Control of the lattice parameter a of Co2Cu (P2/m) by share of Cu replaced by Pd

This search seeks the share of Cu replaced by Pd at which the lattice parameter a of Co2Cu (P2/m) equals 4.4126 Å within 0.0030 Å, computed with PET-OMat-S in UPET. The accessible settings are restricted to 0, 8.33, 12.5 and 25 %.

Starting at 8.33 % gives 4.4054 Å. A second point is needed, as the value is too low and its trend unknown. At 25 %, it is 4.4436 Å. The linear estimate is about 11.5 %. Its nearest available setting, 12.5 %, returns 4.4138 Å. The result lies within tolerance, so the search stops after three runs.